# Sb3As (Cm): in-plane stress against biaxial strain in the (100) plane

At what biaxial strain in the (100) plane does the in-plane stress of Sb3As (Cm) equal 0.73 GPa to within 0.07 GPa? This is determined by rVV10 calculations in the unnamed plane-wave code. Runs can be performed at -1, -0.5, +0.5 and +1 %, and at no other setting.

Starting at +0.5 %, the result is 0.37 GPa. Present result: too low. Relevant relation: more stretching needs more tensile stress. Next setting: +1 %. Result at +1 %: 0.70 GPa. The result lies within the tolerance, so the search ends here.